This search looks for a crystal with an effective electron mass of 0.049 mₑ, within 0.006 mₑ, among 8 crystals that contain cadmium. The effective electron mass is calculated with WC in Quantum ESPRESSO, one candidate at a time. The crystal structures were relaxed beforehand with PBEsol. The table below gives the known band gap of each candidate. The values are taken from earlier calculations.

| candidate | band gap (eV) |
|---|---|
| ZnCd2SeS2 (P3m1) | 0.538 |
| Mg2ZnCdS4 (Pm) | 2.209 |
| Mg2ZnCdS2O2 (Pm) | 1.193 |
| Mg2ZnCdO4 (Pm) | 1.377 |
| MgCd2Te3 (P3m1) | 0.985 |
| Hf2ZnCdO6 (R3) | 3.304 |
| Cd5HgSe3S3 (Cm) | 0.361 |
| MgCdTe2 (P3m1) | 1.270 |

For crystals that contain cadmium, earlier results show a trend. Where the band gap is larger, the effective electron mass is mostly larger. The choice of candidates follows this trend.

1. The search begins with Mg2ZnCdS2O2, which gives an effective electron mass of 0.203 mₑ.
2. The target is lower than this result. The next choice is Cd5HgSe3S3, whose band gap is smaller, at 0.361 eV. It gives 0.048 mₑ.

The target of 0.049 mₑ is met by this crystal. The search stops after two runs.